Target mean nearest-neighbour distance of SiGe (wurtzite) and the corresponding biaxial strain in the (0001) plane

A mean nearest-neighbour distance of 2.4123 Å, within 0.0010 Å, was sought for SiGe (wurtzite) by varying the biaxial strain in the (0001) plane. All runs were performed with PBEsol in Quantum ESPRESSO. Results can be obtained at 0, +1.2, +2.4 and +3.6 %, and at no other settings.

At 0 %, the first calculation yielded 2.3923 Å. Because stretching a crystal usually moves its atoms apart, a value that is too low indicates on which side the next setting should lie. Accordingly, +2.4 % was tried, with a result of 2.4174 Å. Since the target falls between the values obtained at 0 % and +2.4 %, the next run was placed at +1.2 %, giving 2.4125 Å. The target of 2.4123 Å was thus met within the tolerance, and no further runs were made. Between the runs, exactly 2.4123 Å is reached by interpolation at about +1.19 %.